## Adjusting share of Ge replaced by Hf to reach a target band gap in Si3Ge3N8 (Pm)

For Si3Ge3N8 (Pm), the question is which share of Ge replaced by Hf gives a band gap of 3.301 eV, with a tolerance of 0.050 eV. The runs use PBEsol in Quantum ESPRESSO 7.5. Calculations are available only at 0, 33.3, 66.7 and 100 %.

A first run at 100 % yields 2.194 eV. At the first setting, which lies at the edge of the range, the value was too low. The search continues on the only side left, with 66.7 %, and the result is 2.202 eV.

The direction was right, but the step was too short. A run at 33.3 %, further along, gives 2.704 eV. The value came closer but not close enough, so the search continues further, at 0 %. It gives 3.273 eV. This meets the target of 3.301 eV within the tolerance, which ends the search.